**Matching a wanted shear modulus within crystals that contain indium**

The aim is to find, among 13 crystals that contain indium, a crystal with a shear modulus of 130 GPa, accepted within 5 GPa. Each candidate is calculated separately with PET-MAD-S 1.6, using UPET. Earlier calculations provide the mean nearest-neighbour distance for every candidate, as shown in the following table.

```
candidate           mean nearest-neighbour distance (Å)
InPbI3 (Cmcm)                                     3.264
Sc2InN3 (P-3m1)                                   2.255
AlIn2As2P (Cm)                                    2.464
Sc5InN6 (Cm)                                      2.141
YAlIn2N4 (P3m1)                                   2.067
AlIn4BAs5P (Cm)                                   2.409
AlGaInAs3 (C222_1)                                2.493
Ga2In2SbAs3 (R3m)                                 2.535
In2Ag7Au2Sn (Amm2)                                2.911
Sc3AlInN5 (Cm)                                    2.162
Al3InSb2AsP (Pmm2)                                2.513
In2AsP (Pca2_1)                                   2.575
Sc4InN5 (I4/m)                                    2.215
```

Previous results for crystals that contain indium point to a common trend, in which candidates with a larger mean nearest-neighbour distance mostly have a lower shear modulus. This trend is used to pick the next candidate.

The first calculation is for Sc4InN5. Its shear modulus comes out as 141 GPa.

Because the value is too high, the search turns to AlIn4BAs5P, which has a larger mean nearest-neighbour distance (2.409 Å). The calculation gives 33 GPa.

From the last two points, a straight line predicts a mean nearest-neighbour distance of roughly 2.235 Å. The nearest remaining crystal is Sc2InN3, with 2.255 Å. It yields 129 GPa.

With this result inside the tolerance, the crystal is identified, and the workflow stops after three runs.